### Looking among crystals of space group Cmc2_1 that contain nitrogen for one with a given band gap

To find a crystal among 12 crystals of space group Cmc2_1 that contain nitrogen with a band gap of 4.3 eV (within 0.1 eV), I calculated candidates one at a time using PBEsol in the unnamed code. The table lists the known mean atomic mass for each candidate.

| candidate | mean atomic mass (u) |
|---|---|
| LiGe2N3 | 32.37 |
| RuMo2N3 | 55.83 |
| ZrHf2AlN | 97.84 |
| In3As2N | 84.72 |
| Mg2PN3 | 20.27 |
| In3AsN2 | 74.57 |
| AlIn2N3 | 49.77 |
| HC2N3 | 11.18 |
| Sc2GaN3 | 33.61 |
| InB2N3 | 29.74 |
| TaZn2N3 | 58.96 |
| Hf2GeN2O3 | 63.20 |

Earlier results for crystals of space group Cmc2_1 that contain nitrogen show that those with a higher mean atomic mass mostly have a smaller band gap, which helps guide the choice.

I began with Sc2GaN3 and got a band gap of 0.9 eV.

To bring the value up, HC2N3 is next, as its mean atomic mass is lower (11.18 u). The result is 4.3 eV.

With that, the search is over, since this crystal meets the target within tolerance.